The task is to find, among 11 crystals that contain aluminium, a crystal whose maximum zone-centre phonon frequency without LO shift is 674 cm⁻¹ to within 9 cm⁻¹. The maximum zone-centre phonon frequency without LO shift is computed with r2SCAN in the unnamed plane-wave code, one crystal after another. Previous calculations have already given the volume per atom of all candidates, summarised below.

\begin{tabular}{lr}
\hline
candidate & volume per atom (Å³) \\
\hline
ZnAl (P4/mmm) & 15.784 \\
Sc2AlIn2N5 (R3m) & 11.266 \\
GaAlSb2 (R3m) & 29.171 \\
AlGaCdSe4 (I-4) & 26.052 \\
AlGa4Sb5 (I-4m2) & 28.968 \\
AlCu2BSe4 (I-4) & 19.205 \\
Al7Sb3As4 (R3m) & 25.615 \\
AlAuTe2 (I-42d) & 30.015 \\
Al2In2BiP3 (Amm2) & 25.642 \\
Al5GaP6 (Pmm2) & 20.513 \\
AlIn3Sb4 (P3m1) & 33.696 \\
\hline
\end{tabular}

For crystals that contain aluminium, earlier results suggest a simple rule: a larger volume per atom usually means a lower maximum zone-centre phonon frequency without LO shift. We let this rule steer the search. Our first candidate, Al5GaP6, gives 464 cm⁻¹. As the value falls short of the target, the next candidate is chosen with a smaller volume per atom. This is Sc2AlIn2N5 (11.266 Å³), which yields 679 cm⁻¹. We have found the crystal we were looking for, after two runs.